This section determines the pressure at which the density of CdSiN2 (R3m) equals 6.13 g/cm³ to within 0.03 g/cm³, using MACE-MPA-0 calculations in MACE. Calculations can be carried out only at 0, 4, 8 and 16 GPa.

Starting at 8 GPa, the calculation returns 5.87 g/cm³.

The current value is too low. It is known that pressure raises the density. The search therefore moves to 16 GPa, which yields 6.14 g/cm³. This value meets the target of 6.13 g/cm³ within the tolerance, and no further run is needed.